To locate the biaxial strain in the (10-10) plane that brings the maximum zone-centre phonon frequency without LO shift of NaFeN (P6_3mc) to 672.7 cm⁻¹ (tolerance 0.6 cm⁻¹), we carried out a series of PBE calculations with VASP. Calculations are available only at the following settings: -1, -0.5, 0, +0.5 and +1 %.

The search started at 0 % with a result of 668.6 cm⁻¹.

This lies below the target. A second run at -1 %, needed to determine the direction of change, yields 677.1 cm⁻¹.

Drawing a straight line through the two most recent runs gives an estimate of about -0.48 %. The nearest setting available is -0.5 %, which yields 673.1 cm⁻¹.

The result is within the tolerance, so no further runs were required.